A crystal with a set band gap, sought among crystals of space group P4_2/nmc

Among 8 crystals of space group P4_2/nmc, one with a band gap of 4.98 eV, within 0.04 eV, is to be found. Candidates are calculated one at a time with PBEsol in CP2K. Known volume per atom of the candidates, from previous calculations:

```
candidate  volume per atom (Å³)
NaClO4                    14.34
RbClO4                    17.82
CsClO4                    20.35
LiClO4                    13.96
HfO2                      10.70
ZrO2                      11.20
TiO2                       9.72
KClO4                     16.25
```

Among crystals of space group P4_2/nmc, a larger volume per atom has mostly gone with a larger band gap in earlier results. The choice is guided by this.

The first candidate is LiClO4, with a band gap of 4.86 eV.

Since the last value falls short of the target, a candidate with a larger volume per atom is chosen. NaClO4 (14.34 Å³) gives 4.58 eV.

Contrary to the rule of thumb, the value for NaClO4 lies further from the target. Evidently more than the volume per atom matters. The search proceeds. Since the last value falls short of the target, a candidate with a larger volume per atom is chosen. KClO4 (16.25 Å³) gives 4.98 eV.

The target of 4.98 eV is met by this crystal. The search is complete after three runs.